Calculations with Quantum ESPRESSO at the PBEsol level are employed to determine the biaxial strain in the (0001) plane at which the band gap of Si3GeC4 (P3m1) equals 1.795 eV within 0.008 eV. Calculations are available only at -1.5, -1, -0.5 and 0 %, so the answer has to be drawn from these settings.

A calculation at 0 % provides the starting value of 1.872 eV. A value that is too high at the very end of the range leaves only the settings on one side to be tried, and the search accordingly moved to -0.5 %, where the result was 1.849 eV. Linear estimation from the two most recent results places the target near -1.67 %. The closest setting on offer is -1.5 %, where the result is 1.780 eV. Because the target falls between what was found at -1.5 % and at -0.5 %, the search continues at -1 %, between the two, and obtains 1.818 eV. No available setting satisfies the target of 1.795 eV. The results for the adjacent settings -1.5 % and -1 % lie on either side of it without coming within the tolerance, and the nearer of them, -1.5 %, gives 1.780 eV. Interpolating linearly between the two suggests that the target would be reached at about -1.30 %.

The runs described above are collected in the following table in the order in which they were carried out.

| strain (%) | band gap (eV) |
|---|---|
| 0 | 1.872 |
| -0.5 | 1.849 |
| -1.5 | 1.780 |
| -1 | 1.818 |